**Finding the pressure that gives CaSe (rock salt) the wanted minimum direct gap**

For CaSe (rock salt), we look for the pressure at which the minimum direct gap comes to 2.660 eV, allowing 0.006 eV either way. We use LDA in FLEUR for each calculation. Keep in mind that the structures were first relaxed with PBEsol, and only then were the values calculated with another method. The available settings are 0, 1, 2 and 4 GPa, and runs can only be done at these values.

For a start, we try 2 GPa, which gives 2.720 eV. The result is too high, but a single run does not show which way to move. A second run at 1 GPa gives 2.751 eV. A straight line through the last two runs reaches the target at about 3.9 GPa. The nearest setting available is 4 GPa, and it gives 2.659 eV. This falls within the tolerance, so the search is finished.